## The effective hole mass of crystals with the cubic perovskite structure that contain oxygen and a search for a target value

The task is to find, among 8 crystals with the cubic perovskite structure that contain oxygen, a crystal whose effective hole mass is 0.374 mₑ to within 0.020 mₑ. I run r2SCAN calculations in the unnamed code for one candidate after another. From earlier calculations I already know the band gap of each candidate:

| candidate | band gap (eV) |
|---|---|
| YAlO3 | 3.412 |
| LuAlO3 | 3.635 |
| LaScO3 | 3.290 |
| TiSnO3 | 1.272 |
| AlSbO3 | 1.462 |
| ScAlO3 | 1.819 |
| HfSnO3 | 2.124 |
| PbTiO3 | 1.919 |

Within crystals with the cubic perovskite structure that contain oxygen, the earlier data show that a larger band gap usually means a larger effective hole mass. This guides which crystal I look at next. My first calculation is for LuAlO3, and it gives 0.743 mₑ. Too high, so the next candidate should have a smaller band gap. I pick ScAlO3, with 1.819 eV, which gives 0.658 mₑ. Since the value is too high, I choose a crystal with a smaller band gap, namely TiSnO3 at 1.272 eV. Its result is 0.370 mₑ. With this crystal I have found the one with 0.374 mₑ, after three runs in all.